Pressure required for a target volume per atom in Sc2AlP3 (P-6m2)

Which pressure brings the volume per atom of Sc2AlP3 (P-6m2) to 16.961 Å³, within 0.070 Å³? LDA calculations in CP2K are made at several settings to find out. The available settings are limited to 0, 2.5, 5 and 10 GPa.

The run at 0 GPa comes first and gives 17.378 Å³. So far the value was too high. The next setting, 2.5 GPa, lies on the side indicated by the fact that pressure lowers the volume per atom. Its result was 16.988 Å³. The value is close enough to the target, so no further run is needed. The search took two runs.